We search among 12 crystals of space group Cm for one with a volume per atom of 14.613 Å³. A difference of 0.800 Å³ is allowed. Each candidate is calculated in turn with PET-MAD-S 1.6 in UPET.

The table gives the known mean atomic mass of each candidate.

| candidate | mean atomic mass (u) |
|---|---|
| Ba2MgInSiGe | 85.8 |
| Ba2Ti2N3F3 | 46.9 |
| AlB5N6 | 13.8 |
| Al3Ga3SbAs3P2 | 58.2 |
| YAlIn2N4 | 50.2 |
| TaNbP2 | 84.0 |
| GaIn5Sb3As3 | 102.8 |
| AlBPN | 20.7 |
| AlGa | 48.4 |
| AlInBSb3 | 86.3 |
| Sc2SiGeO7 | 27.5 |
| AlB3P2N2 | 18.7 |

The mean atomic mass helps us here. In earlier results for crystals of space group Cm, crystals with a higher mean atomic mass mostly also had a larger volume per atom.

Our first choice is AlBPN. The calculated volume per atom is 11.866 Å³. This lies below the target. So we move to a higher mean atomic mass. Sc2SiGeO7 has 27.5 u and gives 11.973 Å³. The value is below the target. Next comes Ba2Ti2N3F3, whose mean atomic mass is higher at 46.9 u. The result is 14.464 Å³. It is within the tolerance, so the search ends with this crystal.